## Search over biaxial strain in the (001) plane for a target volume per atom in CaZnO2 (Pmmn)

The question was at which biaxial strain in the (001) plane the volume per atom of CaZnO2 (Pmmn) reaches 11.77 Å³, within 0.04 Å³. We answered it with PBEsol calculations in VASP 6.6.1. Runs were only possible at -2.4, -1.2, 0, +1.2 and +2.4 %.

A first run was made at 0 % and gave 11.58 Å³.

Because stretching a crystal usually gives it more volume and the last result was too low, the next setting followed directly: +1.2 %. Its run gave 11.77 Å³. That result met the target of 11.77 Å³, and no further runs were made.